Among 11 crystals of space group Cm, one with a minimum direct gap of 3.18 eV, within 0.08 eV, was sought by calculating candidates in sequence with GPAW 26.7.0 and r2SCAN+D3(BJ). The crystal structures were relaxed beforehand with a different method, PBE. For all candidates the mean atomic mass is known beforehand, as shown here.

```
candidate    mean atomic mass (u)
AlGaInN3                       42
Ga5InAs6                       76
AlIn3O6                        47
Ga4In4As3P5                    70
AlGa3O6                        33
Cd4Te3Se                      114
Ga6As5P                        69
Al4Ga4As3P5                    48
Cd4SeS3                        78
AlGaInAs3                      73
Ga3AlN4                        37
```

For crystals of space group Cm, earlier results indicate that the minimum direct gap is mostly smaller where the mean atomic mass is higher. I chose the candidates accordingly. I began with AlGaInAs3, which gave 0.73 eV. This is too low, so I turned to a crystal with a lower mean atomic mass: AlGa3O6, whose mean atomic mass is 33 u. It gave 3.24 eV. This crystal is the one that was sought, and the search ended after two runs.